Which biaxial strain in the (11-20) plane gives KSrCO3F (P-6m2) the density we want?

In this exercise, we look for the biaxial strain in the (11-20) plane at which KSrCO3F (P-6m2) has a density of 2.96 g/cm³, to within 0.01 g/cm³. The calculations use PET-MAD-S 1.6 in UPET. The settings you can choose from are 0, +1, +2 and +3 %, and nothing in between can be run.

Starting at 0 %, we obtain 3.05 g/cm³. The current value is too high. We know that stretching a crystal usually lowers its density. That points to +1 % as the next setting, and it gives 3.01 g/cm³. A straight line through the last two runs reaches the target at about +2.2 %. The nearest available setting is +2 %, which gives 2.97 g/cm³. This lies within the tolerance of the target, so no further runs are needed.